The question is which share of S replaced by Se brings the transverse speed of sound of CdS (zinc blende) to 1.85 km/s, within 0.01 km/s. It is answered with PET-OMAD-S in UPET. The data set covers 0, 25, 50, 75 and 100 % and no other settings.

The search begins at 75 %, with a result of 1.63 km/s.

This is below the target, and the direction is not yet known. The next run is at 100 % and gives 1.61 km/s.

The result got worse, so the direction was wrong. We try 25 % instead and get 1.75 km/s.

The last step helped, but not enough. Next is 0 %. It gives 1.85 km/s.

The target is met within the tolerance. The search ends after four runs.